Target: a maximum zone-centre phonon frequency without LO shift of 436.59 cm⁻¹ for Si4GeSn (P3m1), within 0.90 cm⁻¹, to be reached by adjusting the strain along [1-100] under uniaxial stress. Runs use GFN1-xTB in tblite 0.8.0. Possible settings: -1.5, -0.75, 0, +0.75 and +1.5 % only.

A first calculation at 0 % yields 426.92 cm⁻¹. Too low. With one point the direction is unknown, so the next run is at +0.75 %, giving 423.48 cm⁻¹. By a straight line through the last two points, the target lies at about -2.11 %. The run at -1.5 %, the closest setting available, gives 437.11 cm⁻¹. Target reached within the tolerance after three runs, so no further runs are needed.